Matching a wanted substitution energy within antimony-doped crystals: a computational search

This search covers 15 antimony-doped crystals and targets a substitution energy of 1.7 eV within 0.2 eV. The substitution energy is calculated for each candidate in turn, with MACE-MPA-0 in MACE. Earlier calculations provide the following changes in volume per atom for the candidates.

```
candidate,crystal structure,defect,change in volume (%)
SmMn2Si2,I4/mmm,"Sb-doped, cell of 25 atoms",2.8
MgHgTeSe,R3m,"Sb-doped, cell of 28 atoms",1.5
GeSn,R3m,"Sb-doped, cell of 30 atoms",1.7
Pb5Se4S,R-3m,"Sb-doped, cell of 30 atoms",-0.6
Mg2SiGeN4,P2_1,"Sb-doped, cell of 32 atoms",3.9
ZrNiP2,P4/nmm,"Sb-doped, cell of 32 atoms",2.3
Ge2Sn3C,P3m1,"Sb-doped, cell of 24 atoms",0.7
Ru4Si3Ge,R3,"Sb-doped, cell of 32 atoms",1.9
InNi3,Cu3Au type,"Sb-doped, cell of 32 atoms",-0.3
ZrTi2Pb3O9,Cmm2,"Sb-doped, cell of 30 atoms",2.0
NiPtIr2Si4,Pm,"Sb-doped, cell of 32 atoms",2.1
V3Ge,Pm-3n,"Sb-doped, cell of 32 atoms",1.9
Nb2VCN2,P-6m2,"Sb-doped, cell of 24 atoms",4.0
Si3Ge5,P3m1,"Sb-doped, cell of 32 atoms",1.5
NbMoN2,P-6m2,"Sb-doped, cell of 36 atoms",1.4
```

We are guided by a trend from earlier results for antimony-doped crystals: a larger change in volume per atom mostly comes with a higher substitution energy. The first candidate is Sb-doped Ge2Sn3C, with a substitution energy of 0.4 eV. Since the value falls short, we try Sb-doped MgHgTeSe, whose change in volume per atom is larger at 1.5 %. It gives 1.7 eV. The search ends here, since this crystal is the one that matches 1.7 eV.